Finding the strain along [0001] under uniaxial stress at which the maximum zone-centre phonon frequency without LO shift of NbN (NiAs type) is 617.96 cm⁻¹, within 2.00 cm⁻¹, took several PBE calculations in VASP, which I describe below. Bear in mind that the calculations can be set up at -1, 0, +1 and +2 % and at no other settings.

I started at 0 % and got 638.59 cm⁻¹.

Since the result was too high and one point alone gives no direction, I added a run at +2 %, which came out at 617.34 cm⁻¹.

Since this lies within the tolerance, the search was complete after two runs.